### Finding a crystal with a given density among crystals of two elements

The aim was to find, among 11 crystals of two elements, a crystal with a density of 4.4 g/cm³ within 0.2 g/cm³. Calculations used revPBE+D3(BJ) in VASP, one candidate after another.

For each candidate, the table gives the known mean atomic mass.

```
candidate    structure  mean atomic mass (u)
GaAs       zinc blende                 72.32
InSe             P-6m2                 96.90
TiO2          P4_2/mnm                 26.62
NiO          rock salt                 37.35
MoTe2         P6_3/mmc                117.05
ZrB          rock salt                 51.02
NaCl         CsCl type                 29.22
SiO2          P4_12_12                 20.03
MnSb         NiAs type                 88.35
Mg3Sb2           P-3m1                 63.29
PbSe         rock salt                143.09
```

We guided the choice by a trend seen in earlier results for crystals of two elements. Those with a higher mean atomic mass mostly show a higher density. The first calculation, for MoTe2, gives 8.4 g/cm³. The result exceeds the target. NiO, with its lower mean atomic mass of 37.35 u, gives 6.7 g/cm³. The value is too high. The next candidate, SiO2, has a lower mean atomic mass of 20.03 u and gives 2.5 g/cm³. A linear estimate places the target near a mean atomic mass of 27.87 u. The closest remaining candidate is TiO2, with 26.62 u, which gives 4.2 g/cm³. The result is within the tolerance, so the search ends with this crystal after four runs.